Task: find the share of Sb replaced by Bi at which the density of MgAgSb (half-Heusler) reached 7.00 g/cm³, within 0.08 g/cm³. Calculations were run with PET-OMAD-S in UPET. We could run the calculations at 0, 25, 50, 75 and 100 %, and at no other settings.

The series began at 0 %, with a result of 6.23 g/cm³. The result of the first run, made at an end of the range of settings, was too low. That left only the settings on one side. 25 % was tried next and gave 6.64 g/cm³. Fitting a straight line to the last two runs gave about 47 %. The closest setting on hand, 50 %, was run next and gave 7.03 g/cm³. This result was close enough to the target of 7.00 g/cm³, within the tolerance, and the search was finished.